For Mg2Ge (antifluorite), the isotropic strain is sought at which the minimum direct gap equals 0.46 eV to within 0.03 eV. The calculations employ PBE and were run in the unnamed code. Only the settings -3, -2.5, -1.5, -1, 0, +2.5 and +3 % are open to calculation in the present work.

The initial run was made at 0 % and produced 0.95 eV.

As the value is too high and the direction of the dependence is not yet known, a second run followed at -1 %, with the result 1.12 eV.

A straight line through the last two runs reaches the target at about +2.88 %. The nearest available setting is +3 %, which gave 0.47 eV.

The tolerance is met, and the search is accordingly closed.